### Tuning the in-plane stress of LiTi2BiO6 (R3) through the biaxial strain in the (0001) plane

The aim of this part of the work was to locate the biaxial strain in the (0001) plane for which the in-plane stress of LiTi2BiO6 (R3) equals 2.76 GPa within a tolerance of 0.50 GPa. The calculations were carried out with PBEsol in the unnamed code. Since runs are possible only at -2, -1, +1 and +2 %, the answer is restricted to these values.

Starting at -2 %, we obtain -5.69 GPa.

It is known that more stretching needs more tensile stress. As the current result was too low, this pointed to +1 % as the next setting, and the run there gave 2.68 GPa.

This value lies within the tolerance, so the search was complete after two runs.